Target: a minimum direct gap of 1.395 eV for CsPbIBr2 (P4/mmm), to within 0.005 eV, by varying the biaxial strain in the (100) plane. Calculations were done with PBE in FLEUR. The crystal structures had been relaxed beforehand with PBEsol. The settings open to us are limited to -0.8, 0, +0.8 and +1.6 %.

The run at 0 % comes out at 1.336 eV.

The value is below the target. With only one point the direction is unclear, so a second run at -0.8 % was made, giving 1.301 eV.

Drawing a straight line through the last two results suggests about +1.35 %. The nearest setting we can use is +1.6 %, giving 1.394 eV.

That meets the tolerance, and the search finishes after three runs.